### A crystal with a chosen band gap, picked from films that contain magnesium

This entry searches 10 films that contain magnesium for one with a band gap of 2.567 eV, within 0.060 eV. Candidates are calculated one by one with LDA in the unnamed code.

Mean nearest-neighbour distance for each candidate, from earlier calculations:

```
candidate           crystal structure                    film  mean nearest-neighbour distance (Å)
Mg2ZnAl3(11-20)                     –  9 Å, Zn at the surface                                 2.71
Mg2ZnCdO4(11-20)                 P3m1                   8.2 Å                                 1.93
Mg3Mn3Ir2(0001)                     –  8 Å, Mg at the surface                                 2.41
Mg2Al3Pb(11-20)                     –  9 Å, Pb at the surface                                 2.81
MgSnN2(11-20)                     R3m                   6.7 Å                                 1.99
MgSnTeS(11-20)                    R3m                  10.1 Å                                 2.59
Mg2CdHg2Te3S2(010)                 Cm                   6.5 Å                                 2.56
Mg2MnZn3S6(110)                     –  7 Å, Mg at the surface                                 2.44
MgV2O6(110)                      C2/m                  12.7 Å                                 1.73
Mg2Al3In(11-20)                     –  9 Å, In at the surface                                 2.83
```

For films that contain magnesium, earlier results indicate that the band gap is mostly smaller where the mean nearest-neighbour distance is larger. The search uses this to decide which candidate to try.

The first candidate is Mg3Mn3Ir2(0001). Its band gap is 0.000 eV. The result is below the target. MgV2O6(110) has a smaller mean nearest-neighbour distance (1.73 Å) and is tried next. It gives 2.529 eV. That matches 2.567 eV. Search done after two runs.